### Finding the strain along [110] under uniaxial stress at which Sr3Hf2O7 (I4/mmm) reaches a target minimum direct gap

The aim was to find the strain along [110] under uniaxial stress that brings the minimum direct gap of Sr3Hf2O7 (I4/mmm) to 3.914 eV, within a tolerance of 0.004 eV, on the basis of PBEsol calculations carried out in Quantum ESPRESSO. Runs can be carried out only at -2, -1, 0, +1 and +2 %, with no intermediate settings.

At 0 %, the initial run returns 3.890 eV. With the value below the target and only one point available, we added a run at +2 %, which yields 3.813 eV.

The linear estimate based on the last two runs is about −0.6 %, and the closest setting that can be used, −1 %, gives 3.912 eV. This agrees with the target of 3.914 eV within the tolerance, and the search therefore ends here.